Searching among crystals that contain silicon for a target estimated Vickers hardness

We have 9 crystals that contain silicon and want one with an estimated Vickers hardness of 24 GPa, give or take 1 GPa. The estimated Vickers hardness is calculated with PBEsol, using the unnamed plane-wave code, for one crystal at a time. Earlier calculations provide the formation energy for all candidates, listed here.

| candidate | formation energy (eV/atom) |
|---|---|
| Si8GeSn (P1) | 0.04 |
| Si7C (Pm) | 0.16 |
| Si7Ge (Pm) | 0.01 |
| Si4SnC5 (I-4) | −0.04 |
| SiGe (wurtzite) | 0.03 |
| Si2Ge2SnC (P3m1) | 0.27 |
| SiGe4Sn3 (P-43m) | 0.05 |
| SiC (zinc blende) | −0.27 |
| Si3Sn5 (P-43m) | 0.13 |

For crystals that contain silicon, earlier results give a useful rule: the formation energy and the estimated Vickers hardness mostly move in opposite directions, so a higher formation energy points to a lower estimated Vickers hardness. We let this guide the search. We begin with Si3Sn5, which gives 5 GPa. The result is below the target, so the next candidate should have a lower formation energy. We take SiC, whose formation energy is −0.27 eV/atom, and get 28 GPa. Too high. We therefore choose Si4SnC5, with a higher formation energy of −0.04 eV/atom, and obtain 24 GPa. This crystal meets the target of 24 GPa within the tolerance, so it is the one we were looking for. The search took three runs.